Volume per atom of WMo7N8 (Cm) as a function of pressure, and where it meets the target

At what pressure does the volume per atom of WMo7N8 (Cm) come to 9.95 Å³, within 0.01 Å³? The runs below, done with PBE in Quantum ESPRESSO 7.5, answer this. I should say that runs are possible at 0, 3, 6 and 9 GPa and at nothing in between.

Starting at 0 GPa, the result was 10.12 Å³. Up to now the value is too high. It is known that pressure lowers the volume per atom. Following that, the search moves on to 3 GPa, where the result is 10.03 Å³. Drawing a straight line through the last two results puts the target at roughly 5.7 GPa. The closest setting I could use was 6 GPa, and it gave 9.95 Å³. That meets the target within the tolerance, so there was no need to go further. In all, the search used three runs.